Using MACE-MPA-0+D3(BJ) in MACE, runs on Zn2PCl (P3m1) are made at several values of biaxial strain in the (0001) plane until the volume per atom comes to 21.68 Å³, within 0.08 Å³. It should be recorded that runs were possible at -3.6, -2.4, -1.2 and 0 % and at no other settings.

A first calculation was made at -1.2 %. It gave 21.88 Å³. Since the value so far is too high and stretching a crystal usually gives it more volume, the search continued with -3.6 %. This run gave 21.13 Å³. According to a linear estimate based on the last two runs, the target lies at about -1.8 %. The nearest possible setting is -2.4 %, and it gave 21.50 Å³. The target of 21.68 Å³ is bracketed by the results for -2.4 % and -1.2 %, which are neighbours among the available settings. Both miss the tolerance, so no setting is accepted. The result for -2.4 % is the closest, at 21.50 Å³. By linear interpolation the target would be reached at about -1.8 %.